Here we search for the thickness of a hydrogen-capped film with (110) faces that gives SnC (zinc blende) a band gap of 3.311 eV, to within 0.060 eV. The calculations are done with r2SCAN, using GPAW. Before we look for an answer, keep in mind that calculations can only be run at a fixed set of settings, namely 3.6, 5.3, 7.1 and 8.9 Å.

To start, we run the calculation at 8.9 Å. It gives 2.067 eV.
With 7.1 Å, the next run gives 2.435 eV. We chose this setting because the first run, made at one end of the range, gave a value that was too low, which leaves only the settings on one side.
The last step went the right way but not far enough, so the next run is at 3.6 Å, further on. It gives 3.295 eV.
Because this is within the tolerance, the search is finished after three runs.